### Share of Si replaced by Sn needed for a chosen volume per atom in Si2GeN4 (R3m)

I look for the share of Si replaced by Sn that gives Si2GeN4 (R3m) a volume per atom of 12.442 Å³, within 0.200 Å³. Method: PBE, run in the unnamed plane-wave code. Runs are possible at 0, 25, 50, 75 and 100 % only.

The first run, at 25 %, gives 9.877 Å³. Below the target. To find the direction, I add a run at 50 %. It gives 10.746 Å³. A straight line through the last two runs reaches the target at about 99 %. The nearest setting available is 100 %, which gives 12.537 Å³. That is within the tolerance, so I stop here.